**A search of films with (100) faces for a prescribed ionisation energy**

This entry searches 16 films with (100) faces for an ionisation energy of 6.074 eV, allowing a deviation of 0.100 eV. Each candidate is calculated separately with HSE06@PBE in GPAW. These calculations start from structures that had been relaxed with PBEsol.

Previous calculations have established the band gap of all candidates. The values are collected in the table that follows.

```
candidate        crystal structure                     film  band gap (eV)
TaPO5(100)                       –   10 Å, O at the surface            4.5
NaLiGa2Te4(100)                I-4                   13.5 Å            2.3
Al3SbAs2(100)                 Imm2                    6.2 Å            0.7
NaLiAl2Se4(100)             C222_1                    9.1 Å            2.0
Si3GeC2(100)                    C2                    5.0 Å            0.6
Na2AgH3S3(100)                   –  11 Å, Ag at the surface            2.9
Mg5Zn2O7(100)                 C2/m                    9.4 Å            3.8
Ta2O5(100)                    Pmmn                    5.8 Å            4.2
YTaO4(100)                    P2_1                    5.1 Å            4.7
Al4GaP5(100)                  Imm2                    7.7 Å            2.1
HfO2(100)                 P4_2/nmc                   14.2 Å            5.6
ZnO(100)                  P4_2/mnm                    8.3 Å            2.9
RbNaLi2O2(100)              Pmn2_1                    5.2 Å            2.7
GaIn2P3(100)                 I-4m2                   10.1 Å            1.6
Pb6SeS5(100)                  C2/m                   12.6 Å            1.4
ZrHfO4(100)                  I-4m2                    8.0 Å            5.9
```

The selection is guided by a trend found earlier for films with (100) faces: those with a larger band gap tend to have a higher ionisation energy.

1. The first candidate is Ta2O5(100), for which the ionisation energy comes out as 7.302 eV.
2. As the result exceeds the target, the next candidate should have a smaller band gap. RbNaLi2O2(100), with 2.7 eV, gives 3.936 eV.
3. On a linear estimate from the two most recent results, the target corresponds to a band gap near 3.7 eV. The closest remaining candidate is Mg5Zn2O7(100), at 3.8 eV. Its result is 6.066 eV.

This crystal is the one sought, and the search concludes after three runs.